This problem asks for the biaxial strain in the (001) plane that brings the mean nearest-neighbour distance of Zr2Ge2SnC (I-4m2) to 2.4067 Å, within 0.0010 Å. Each run is a PBE calculation in CP2K. The settings for which runs can be made are limited to -4.5, -3, -1.5 and 0 %. Values between or beyond these cannot be calculated.

At -1.5 %, the first calculation yields 2.4213 Å. The result so far is too high, and since stretching a crystal usually moves its atoms apart, the setting -4.5 % is the appropriate next step. It gives 2.4068 Å. This is within the tolerance, and the search ends here.